Question: at which pressure does the density of Au2S (Pn-3m) reach 9.76 g/cm³, within 0.03 g/cm³? Answered by calculations with PET-MAD-S 1.6 in UPET. The calculations can be done at 0, 1, 2 and 4 GPa and at no other settings.

Run 1, at 0 GPa, gives 9.50 g/cm³. The value is too low. Pressure raises the density, so the search moves to 1 GPa, which gives 9.64 g/cm³.

Straight-line estimate: 1.9 GPa. Next run at the nearest available setting, 2 GPa. Result 9.77 g/cm³. That meets the target 9.76 g/cm³ within tolerance. Search stopped after three runs.

Each of the runs above appears in the following table, earliest first.

```
pressure (GPa)  density (g/cm³)
0                          9.50
1                          9.64
2                          9.77
```